For TiPt8 (I4/mmm), the lattice parameter a is to reach 8.5524 Å, within 0.0200 Å. The share of Pt replaced by Au needed for this is found with HSE06 calculations in the unnamed plane-wave code. Runs are available only at 0, 37.5, 50 and 100 %.

The first run, at 37.5 %, gives 8.4875 Å. The result is too low, but one run cannot show which way to move. A second run at 0 % gives 8.3265 Å.

By a linear estimate from the last two runs, the target lies at about 53 %. The next run is at 50 %, the closest setting. It gives 8.5919 Å. Between 37.5 % and 50 % there is no further setting. The target of 8.5524 Å falls between their results, but neither lies within the tolerance. So the search stops here. The closer one is 50 %, giving 8.5919 Å. A linear estimate places the target at about 45 %.